Sifting through crystals of four elements in pursuit of a given density

The task is to find, among 11 crystals of four elements, one with a density of 5.42 g/cm³, give or take 0.08 g/cm³. Candidates are calculated one by one with PBE in the unnamed plane-wave code. Each candidate comes with a known mean atomic mass, listed here:

<table>
<tr><th>candidate</th><th>structure</th><th>mean atomic mass (u)</th></tr>
<tr><td>Ti3Co3SiGe2</td><td>P-62m</td><td>54.9</td></tr>
<tr><td>CuSnPF</td><td>P4/mmm</td><td>58.1</td></tr>
<tr><td>Y2ScAlO6</td><td>R3</td><td>34.6</td></tr>
<tr><td>YSc5In2N8</td><td>R3m</td><td>41.0</td></tr>
<tr><td>Si3Ge2SnC2</td><td>Pm</td><td>46.5</td></tr>
<tr><td>CdHgTeS</td><td>P3m1</td><td>118.2</td></tr>
<tr><td>Zr2HfTiN4</td><td>P2/m</td><td>58.1</td></tr>
<tr><td>Y2ScIn3N6</td><td>Pm</td><td>54.3</td></tr>
<tr><td>ZnHgTeSe</td><td>R3m</td><td>118.1</td></tr>
<tr><td>Al7Ga2InP10</td><td>Pm</td><td>37.6</td></tr>
<tr><td>SiGeSn2O8</td><td>Immm</td><td>38.8</td></tr>
</table>

Previous results for crystals of four elements suggest a useful rule: where the mean atomic mass is higher, the density is mostly higher too. The search makes use of this.

First up is ZnHgTeSe: its density comes out at 6.55 g/cm³. The last result is too high. Going to a lower mean atomic mass means CuSnPF, with 58.1 u, and its result is 5.39 g/cm³. This crystal is the one the search set out to find.